Our aim was to identify, among 15 crystals of space group P-3m1, a crystal with a density of 7.23 g/cm³ to within 0.30 g/cm³. Each candidate's density was calculated in turn with PBE in VASP 6.6.1. For each candidate we already had the mean atomic mass, as shown in the following table.

\begin{tabular}{lr}
\hline
candidate & mean atomic mass (u) \\
\hline
Al2B2N & 18 \\
La2Pb & 162 \\
Nb2SiO & 57 \\
Ta4H & 145 \\
Ca2Al2O & 30 \\
Al3Ni2Pd & 51 \\
Tb2GeO & 102 \\
GeSb4Te7 & 121 \\
C & 12 \\
Na2N & 20 \\
Zr2TiC3 & 44 \\
Zr2PbO & 101 \\
BaCa2P2 & 56 \\
Zr2TeSe & 97 \\
Zn2C3 & 33 \\
\hline
\end{tabular}

Since earlier work on crystals of space group P-3m1 found that a higher mean atomic mass usually accompanies a higher density, the candidates were chosen with this in mind.

1. A first calculation, for Ca2Al2O, yielded a density of 2.51 g/cm³.
2. That was lower than wanted, so the search continued with Zr2PbO, which has a higher mean atomic mass at 101 u. Its result was 9.36 g/cm³.
3. From a linear estimate based on the last two results we expected the target near a mean atomic mass of 79 u, so we took Zr2TeSe, the closest remaining candidate at 97 u, and obtained 7.20 g/cm³.

That matches the target of 7.23 g/cm³, and the search was complete.